In this exercise, the band gap of 13 crystals of space group Cm that contain oxygen is calculated one candidate at a time, using PBEsol in the unnamed plane-wave code, until one comes within 0.1 eV of 2.7 eV.

Earlier calculations give the formation energy of each candidate, as listed in the table below.

\begin{tabular}{lr}
\hline
candidate & formation energy (eV/atom) \\
\hline
LuYO3 & -3.568 \\
Mg2ZrTi3O10 & -3.113 \\
Sc2SiGeO7 & -2.921 \\
Ca2GeSn3O6 & -1.784 \\
Zn4Cd3SnO8 & -1.235 \\
W3GeSn2O15 & -1.849 \\
ZrTiPb2O6 & -2.448 \\
ZnCd3Hg2O6 & -0.870 \\
HfGe5N4O6 & -1.144 \\
ZrHf2Pb3O9 & -2.557 \\
Al2SiGeO7 & -2.599 \\
WGeO5 & -1.824 \\
TaNb3O10 & -2.734 \\
\hline
\end{tabular}

For crystals of space group Cm that contain oxygen, previous calculations suggest that as the formation energy rises, the band gap tends to fall. We choose the next candidate on that basis.

First, Al2SiGeO7 is calculated, giving a band gap of 3.7 eV. Since the value is too high, we try WGeO5, whose formation energy is higher at -1.824 eV/atom. The result is 2.1 eV. The last two results, joined by a straight line, point to a formation energy near -2.115 eV/atom. We therefore try W3GeSn2O15 (-1.849 eV/atom), the nearest remaining candidate, and obtain 2.1 eV. Too low. A lower formation energy should help, so ZrTiPb2O6 is next, with a formation energy of -2.448 eV/atom. It gives 2.7 eV. This crystal meets the requirement, so no further candidates need to be checked.